### Finding the biaxial strain in the (100) plane that gives GeO2 (rutile) a chosen minimum direct gap

Our task is to find the biaxial strain in the (100) plane that brings the minimum direct gap of GeO2 (rutile) to 1.166 eV, within 0.010 eV. Each trial is a calculation with PBE, run in VASP 6.6.1. Only a fixed set of settings can be run: 0, +0.8, +1.6 and +2.4 %.

The first run, at +1.6 %, gives 0.959 eV.

We are below the target so far. To learn which way to go, we calculate at +0.8 % as well, which gives 1.053 eV.

Following the straight line through the last two runs leads to about -0.16 %. So the next run is at 0 %, which yields 1.168 eV.

The result lies within the tolerance, so no further runs are needed.

All runs mentioned above are shown in the table below. Their order follows the order of the work.

| strain (%) | minimum direct gap (eV) |
|---|---|
| 1.6 | 0.959 |
| 0.8 | 1.053 |
| 0 | 1.168 |